# Selecting antimony-doped crystals by their substitution energy: a worked example

Goal: among 8 antimony-doped crystals, find one whose substitution energy is 0.94 eV within 0.10 eV. Method: PBEsol calculations in VASP, one candidate after another.

Earlier calculations give the change in volume per atom of each candidate, as listed below.

| candidate | crystal structure | defect | change in volume (%) |
|---|---|---|---|
| Si2GeC | P3m1 | Sb-doped, cell of 36 atoms | 1.574 |
| SiGe4SnN8 | C2/m | Sb-doped, cell of 28 atoms | 3.675 |
| In2TeC | R3m | Sb-doped, cell of 28 atoms | −0.688 |
| MgZn2O3 | P-3m1 | Sb-doped, +3% biaxial strain in the (0001) plane, cell of 24 atoms | 3.944 |
| Al3Pd4Ge | R3 | Sb-doped, cell of 32 atoms | 1.704 |
| TiPdGe | P-62m | Sb-doped, cell of 27 atoms | 2.068 |
| VWN2 | Pmm2 | Sb-doped, cell of 32 atoms | 2.583 |
| YRu2Si2 | I4/mmm | Sb-doped, cell of 25 atoms | 2.471 |

The choice is guided by earlier results for antimony-doped crystals. In these, the crystals with a larger change in volume per atom mostly also have a higher substitution energy.

First, Sb-doped SiGe4SnN8 is calculated. The result is a substitution energy of 2.34 eV. This is too high, so the next candidate should have a smaller change in volume per atom. We take Sb-doped VWN2, whose change in volume per atom is 2.583 %. It gives 4.46 eV. Here the rule of thumb fails. The result for Sb-doped VWN2 moved away from the target, so the change in volume per atom is not the whole story. We keep searching. To lower the result, we choose a smaller change in volume per atom. The candidate Sb-doped In2TeC (−0.688 %) gives 0.85 eV. This crystal meets the target of 0.94 eV within the tolerance. The search ends here, after three runs.